**Finding the biaxial strain in the (11-20) plane that gives Ti2CO (R-3m) the wanted mean nearest-neighbour distance**

For Ti2CO (R-3m), I look for the biaxial strain in the (11-20) plane that brings the mean nearest-neighbour distance to 2.115 Å, with a tolerance of 0.002 Å. Each run is a MACE-MPA-0 calculation in MACE. For this question, I am limited to -2, -1, 0, +1 and +2 %.

My first run is at 0 %. The result is 2.133 Å. My result is too high at this point. Since stretching a crystal usually moves its atoms apart, the next setting should be −2 %. It gives 2.096 Å. The linear estimate from the last two runs puts the target at about −1.0 %. The nearest setting I can use is −1 %, and there I get 2.115 Å. This result lies within the tolerance of the target value, so no further run is needed.

The following table gives all of these runs in the order in which I made them.

```
strain (%)	mean nearest-neighbour distance (Å)
0	2.133
-2	2.096
-1	2.115
```